**Which biaxial strain in the (100) plane gives ZrHfPb2O6 (P4mm) the required minimum direct gap**

We search for the biaxial strain in the (100) plane that brings the minimum direct gap of ZrHfPb2O6 (P4mm) to 2.641 eV within 0.007 eV, using PBEsol in VASP 6.6.1. The available runs cover -1, 0, +1 and +2 % and no settings in between.

Starting at 0 %, the result is 2.593 eV. Too low. Since one point does not fix the direction, a second run at −1 % follows and yields 2.540 eV. The linear estimate from the last two runs puts the target near +0.9 %. We run the closest setting, +1 %, and get 2.638 eV. This is close enough to 2.641 eV to meet the tolerance, so no further runs follow.

All runs described so far appear in the table below in the order they were made.

| strain (%) | minimum direct gap (eV) |
|---|---|
| 0 | 2.593 |
| −1 | 2.540 |
| 1 | 2.638 |